Finding the strain along [100] under uniaxial stress that gives AlGaIn2O6 (Cm) the wanted transverse strain

For AlGaIn2O6 (Cm), the transverse strain should come to 0.362 %, within 0.080 %, and the task is to find the strain along [100] under uniaxial stress that does this. Calculations are made with MACE-MPA-0 in MACE. Runs are possible only at the following settings: -2.4, -1.2, +1.2 and +2.4 %.

The first run, at +1.2 %, gives -0.390 %. So far the result is too low. It is known that a crystal that is stretched in one direction usually shrinks across it. That points to -2.4 % as the next setting, and it gives 0.831 %.

Linearly, the last two runs point to about -1.0 %. The run at -1.2 %, as close as the settings allow, gives 0.410 %. With this result inside the tolerance, the search is complete after three runs.